At what strain along [1-100] under uniaxial stress does the density of NiO (R-3m) come to 6.827 g/cm³, to within 0.006 g/cm³? I looked for it with HSE06, run in the unnamed plane-wave code. The runs are limited to -2, -1, 0, +1 and +2 %.

The first run, at +1 %, gives 6.789 g/cm³.

Right now the value is too low. Since stretching a crystal usually lowers its density, I moved to −1 %. The value there is 6.844 g/cm³.

From the last two runs, a linear estimate gives about −0.4 %. The closest available choice is 0 %. The result there is 6.816 g/cm³.

Between the neighbouring settings −1 % and 0 %, the result passes through 6.827 g/cm³. Neither of them lands within the tolerance, though. 0 % comes closest, with 6.816 g/cm³. If the result changed linearly between them, the target would sit at roughly −0.4 %.